This record follows a search through 8 gallium-doped crystals that contain carbon for a maximum gap near the Fermi level of 1.833 eV, within 0.030 eV. Each candidate is calculated in turn with PBEsol, using Quantum ESPRESSO 7.5. The distance to the site's neighbours of each candidate is known from earlier calculations and is listed below.

```
candidate	crystal structure	defect	mean distance to neighbours (Å)
SnC	P6_3mc	Ga-doped, cell of 32 atoms	2.0761
SiC	P6_3mc	Ga-doped, cell of 32 atoms	1.9897
Si2PbC3	P3m1	Ga-doped, cell of 36 atoms	2.0684
GeC	zinc blende	Ga-doped, cell of 32 atoms	2.0160
SiSnC2	P3m1	Ga-doped, cell of 32 atoms	2.0673
Si4SnC5	P3m1	Ga-doped, cell of 30 atoms	2.0421
HfTiSi2C4	P3m1	Ga-doped, cell of 32 atoms	2.0654
Si5SnC6	P3m1	Ga-doped, cell of 48 atoms	2.0136
```

In earlier results for gallium-doped crystals that contain carbon, the maximum gap near the Fermi level was mostly smaller when the distance to the site's neighbours was larger. The next candidate is chosen with this in mind.

We start with Ga-doped GeC. Its maximum gap near the Fermi level is 1.538 eV. Too low. Moving to a smaller distance to the site's neighbours, the search takes Ga-doped SiC, at 1.9897 Å, which returns 1.824 eV. This crystal is the one the search was for. It took two runs to find it.